I sought the strain along [11-20] under uniaxial stress at which the volume per atom of AlGa2N3 (P3m1) comes to 10.985 Å³ with a tolerance of 0.010 Å³, running PET-MAD-S 1.6+D3(BJ) calculations in UPET 0.3.1 at several settings. Calculations are available only at the following settings: -2.4, -1.2, 0, +1.2 and +2.4 %.

I started the search at +1.2 %, where the value comes out as 11.022 Å³. The value so far is too high. Since stretching a crystal usually gives it more volume, I move to -1.2 %, which gives 10.885 Å³. Drawing a straight line through the two most recent points, I expect the target at about +0.6 %. The nearest setting I can use is 0 %, giving 10.955 Å³. No setting meets the tolerance. The target of 10.985 Å³ lies between the results for 0 % and +1.2 %, two neighbouring settings, but neither comes close enough. The nearer of the two is 0 %, with 10.955 Å³, and a straight line between the two results reaches the target at about +0.5 %.

Every run mentioned above is listed in the next table, in the sequence in which I carried them out.

| strain (%) | volume per atom (Å³) |
|---|---|
| 1.2 | 11.022 |
| -1.2 | 10.885 |
| 0 | 10.955 |